Matching a target density among crystals that contain oxygen

This search uses PBE in VASP to calculate the density of 13 crystals that contain oxygen, one at a time, until one comes to 3.909 g/cm³ within 0.200 g/cm³. For every candidate, the mean atomic mass is known in advance, as the table shows.

| candidate | mean atomic mass (u) |
|---|---|
| Li2TaO2 (P6/mmm) | 45.37 |
| GeSnO2 (P4mm) | 55.83 |
| Hf2NO (R-3m) | 96.75 |
| SrO (NiAs type) | 51.81 |
| Mg2WO4 (F-43m) | 42.35 |
| SnPb3O4 (I4mm) | 100.54 |
| Zr2Pb2O3 (P-3m1) | 92.12 |
| BeCd2O (P6/mmm) | 62.46 |
| TaAlP2SO12 (Cc) | 29.05 |
| Ga4O (Pm-3m) | 58.98 |
| In6O (P-31m) | 100.70 |
| Sc2GaBiO2 (P-6m2) | 66.77 |
| Mg3Te2O (P-3m1) | 57.35 |

For crystals that contain oxygen, earlier data suggest the mean atomic mass and the density mostly rise together: a higher mean atomic mass usually means a higher density. This steers the search.

Candidate one is Sc2GaBiO2, and it gives 4.808 g/cm³.

Above target. Next is Ga4O, chosen for its lower mean atomic mass (58.98 u), and it gives 5.496 g/cm³.

The result for Ga4O moved away from the target, against the rule of thumb, so mean atomic mass is not all that counts. The search goes on. Since that is too high, Mg2WO4 is run next for its lower mean atomic mass (42.35 u). It gives 3.851 g/cm³.

That matches 3.909 g/cm³ closely enough, so this crystal is the one.